WMo3Se2S6 (Cm): finding the pressure that gives the wanted effective hole mass

I wanted the pressure at which WMo3Se2S6 (Cm) has an effective hole mass of 0.61 mₑ, to within 0.01 mₑ. To find it, I ran r2SCAN+D3(BJ) in VASP. The only settings available for runs are 0, 2, 4 and 6 GPa.

At 0 GPa the result is 0.78 mₑ. The next run uses 4 GPa and gives 0.65 mₑ. I chose it because the first run, made at the extreme setting, gave a result that was too high, so only settings on one side were left. Drawing a straight line through the last two results puts the target near 5.2 GPa. So next is 6 GPa, giving 0.61 mₑ. That is close enough to 0.61 mₑ, so I ended the search here.